The volume per atom of Ti2Al12WMo (I4/mmm) depends on the biaxial strain in the (001) plane. We look for the biaxial strain in the (001) plane that gives 15.243 Å³, within 0.020 Å³. For this we run CHGNet 0.3.0 calculations in the chgnet package. The runs are limited to -3, -2, -1 and 0 %.

We begin with 0 %. This gives 15.569 Å³. So far the result is too high. Since stretching a crystal usually gives it more volume, we move to −1 %. The result is 15.477 Å³. By a straight line through the last two points, the target lies at about −3.5 %. We run at −3 %, the nearest setting. This gives 15.239 Å³. This result matches 15.243 Å³ within the tolerance. So the search is complete.